The task: find the strain along [0001] under uniaxial stress at which the volume per atom of AlGaO3 (R32) comes to 9.07 Å³, within 0.01 Å³. The runs use PET-OMAD-S+D3(BJ) in UPET. Each run must use one of the listed settings. These are 0, +1.2, +2.4 and +3.6 %.

First try: 0 %. This gives 9.01 Å³.

Our value is too low. Because stretching a crystal usually gives it more volume, the search moves toward +1.2 %. That run gives 9.07 Å³.

This is within the tolerance. The search ends.